We want to find the strain along [010] under uniaxial stress at which the volume per atom of Ga4In4As3P5 (Cm) comes to 24.74 Å³, to within 0.01 Å³, using SevenNet-l3i5 calculations in SevenNet. The available settings are -0.8, 0, +0.8 and +1.6 %, and any answer must come from this list.

A first run at +1.6 % yields 24.84 Å³. Our current value was too high. Physics helps here: stretching a crystal usually gives it more volume. That fixes the side of the next setting, 0 %, and the run there gave 24.65 Å³. The last two runs define a straight line that crosses the target at about +0.76 %. At +0.8 %, the closest setting we can use, the result is 24.75 Å³. This result is inside the tolerance, so the search is complete.